Searching crystals that contain silicon for a target band gap

Which of 11 crystals that contain silicon has a band gap of 5.709 eV, to within 0.100 eV? The band gap is calculated for one candidate at a time, with LDA in ABINIT. Each crystal structure was first relaxed with PBE, and the calculations were then performed on the relaxed structures.

Each candidate is listed below together with its mean atomic mass, which is known in advance.

| candidate | mean atomic mass (u) |
|---|---|
| RbInSiO4 (P6_3) | 42 |
| SiSnC2 (P6_3mc) | 43 |
| Si6GeSn5 (P3m1) | 70 |
| WSiC2 (P6_3mc) | 59 |
| Si4GeC5 (I-4m2) | 25 |
| SiO2 (I4_1/amd) | 20 |
| CoMoSi (half-Heusler) | 61 |
| SiGeO4 (Fmmm) | 27 |
| SiC (rock salt) | 20 |
| WSi2 (I4/mmm) | 80 |
| HfSiO4 (P-4m2) | 45 |

To guide the choice, we rely on earlier results for crystals that contain silicon: where the mean atomic mass is higher, the band gap is mostly smaller.

First, SiSnC2 is calculated, giving a band gap of 1.580 eV.

The value lies below the target, and the next choice is therefore SiO2, with a lower mean atomic mass of 20 u. Its result is 5.774 eV.

The target of 5.709 eV is met within the tolerance, so this is the crystal we wanted.